**Data on Al2SbP (R3m): band gap versus shear strain between [1-100] and [11-20]**

Calculations with HSE06@PBE in GPAW were used to determine at which shear strain between [1-100] and [11-20] the band gap of Al2SbP (R3m) comes to 0.79 eV, within 0.01 eV. The crystal structures used here had been relaxed beforehand with PBE. Runs are available at 0, +1.2, +2.4 and +3.6 % and at no other settings, which means the setting in question can only be one of these.

A first calculation at +1.2 % yields 0.91 eV. As the result is too high and the direction of change is not yet known, the next run is placed at +2.4 %, which yields 0.85 eV. A straight line through the last two runs reaches the target at about +3.6 %, so the nearest available setting, +3.6 %, is taken next and gives 0.79 eV. This lies within the tolerance, so the search ends here after three runs.